# Matching a desired density within a set of crystals of two elements

We look for a crystal among 13 crystals of two elements whose density is 4.458 g/cm³, to within 0.300 g/cm³. Each candidate is calculated in turn with PBE, using the unnamed plane-wave code.

The mean atomic mass of each candidate is already known and is listed in the following table.

```
candidate         mean atomic mass (u)
GaB2 (fluorite)                  30.45
ZrSi2 (P6/mmm)                   49.13
Na2Sc (P6/mmm)                   30.31
Ge5I3 (P6/mmm)                   92.98
InAs (Fd-3m)                     94.87
SbI2 (rutile)                   125.19
TiH5 (P1)                         8.82
Mn3Ag (Fm-3m)                    68.17
BiSe3 (Fm-3m)                   111.47
Ga2Tl (P6_3/mmc)                114.61
CsB5 (Pmmm)                      31.16
GaCo (Fd-3m)                     64.33
Mo3As (P-6m2)                    90.69
```

Among crystals of two elements, a higher mean atomic mass has mostly gone together with a higher density in earlier results. The search uses this as a guide. For SbI2, the first crystal calculated, the result is 4.849 g/cm³. This is too high, so a crystal with a lower mean atomic mass is next: BiSe3, whose mean atomic mass is 111.47 u. It gives 7.944 g/cm³. The result for BiSe3 moved away from the target, against the rule of thumb. The mean atomic mass is evidently not all that counts, and the search continues. To bring the value down, we go to a lower mean atomic mass. The candidate GaCo, at 64.33 u, gives 8.459 g/cm³. Against expectation, the result for GaCo is further off. The mean atomic mass is only a rough guide, and the search proceeds. Since the value is too high, the next candidate is TiH5, with a lower mean atomic mass of 8.82 u. Its result is 1.843 g/cm³. From a linear estimate through the last two results, the target lies near a mean atomic mass of 30.76 u. The closest remaining candidate is GaB2, at 30.45 u, which gives 4.560 g/cm³. This crystal is the one sought, and the search ends with five runs in total.